I sought the biaxial strain in the (0001) plane at which the in-plane stress of Al4NiPt3 (R3) comes to 3.815 GPa with a tolerance of 0.800 GPa, running PBEsol calculations in VASP at several settings. Calculations are available only at the following settings: -2.4, -1.2, +1.2 and +2.4 %.

The run at −2.4 %, with which I began, gives −8.293 GPa. The value so far is too low. Since more stretching needs more tensile stress, I move to +1.2 %, which gives 3.707 GPa. The result falls within the tolerance, and two runs were enough to reach it.